For Lu2Si2O7 (C2/m), we searched for the biaxial strain in the (010) plane at which the density equals 6.011 g/cm³ to within 0.010 g/cm³, using MACE-MPA-0 as implemented in MACE. Runs could be performed only at -1, 0, +1 and +2 %.

We started at 0 %, which gives 6.144 g/cm³. Our value is too high. We know that stretching a crystal usually lowers its density, so the next setting to try is +2 %, and it yields 6.016 g/cm³. This is within the tolerance, so the search is complete.